What strain along [001] under uniaxial stress gives Ba2TaBiO6 (Pmm2) the volume per atom we want?

At which strain along [001] under uniaxial stress does the volume per atom of Ba2TaBiO6 (Pmm2) reach 18.348 Å³, give or take 0.008 Å³? Calculations with PBE in the unnamed plane-wave code can answer that. The choice is limited to the settings that can actually be calculated, namely 0, +1, +2 and +3 %.

The search opens at 0 %, with a result of 18.286 Å³. With the current value too low, we can use a simple physical fact. Stretching a crystal usually gives it more volume. Following this, the search moves to +1 % and obtains 18.345 Å³. That is close enough, and the search ends.